### Target minimum direct gap of In4AsP3 (Cm) reached through the biaxial strain in the (010) plane

For In4AsP3 (Cm), the biaxial strain in the (010) plane giving a minimum direct gap of 0.355 eV (within 0.004 eV) is determined by a series of AM05 runs in Quantum ESPRESSO. Relaxation of the structures had been carried out beforehand with PBEsol. Calculations are available for -1, -0.5, 0, +0.5 and +1 % only.

The search is started at 0 %, which gives 0.307 eV.

As the result is too low and its dependence on the setting is not yet known, −1 % is tried as a second point. It yields 0.355 eV.

This result lies within the tolerance, so no further runs are made.